Finding the right share of Ca replaced by Mg for a chosen lattice parameter a in CaCN2 (R-3m)

At which share of Ca replaced by Mg does the lattice parameter a of CaCN2 (R-3m) reach 6.12 Å, give or take 0.04 Å? Calculations with PBEsol in VASP 6.6.1 can answer that. The possible settings are 0, 33.3, 66.7 and 100 %. Runs at other values are not an option.

The search opens at 66.7 %, with a result of 5.86 Å. Since the result falls short and one run says nothing about the direction, we try 0 %, which gives 6.34 Å. A straight line through the last two runs reaches the target at about 31 %. The nearest available setting is 33.3 %, which gives 6.10 Å. That is within the tolerance, so the search ends here after three runs.

The table below lists every run described above, in the order in which they were made.

| share replaced (%) | a (Å) |
|---|---|
| 66.7 | 5.86 |
| 0 | 6.34 |
| 33.3 | 6.10 |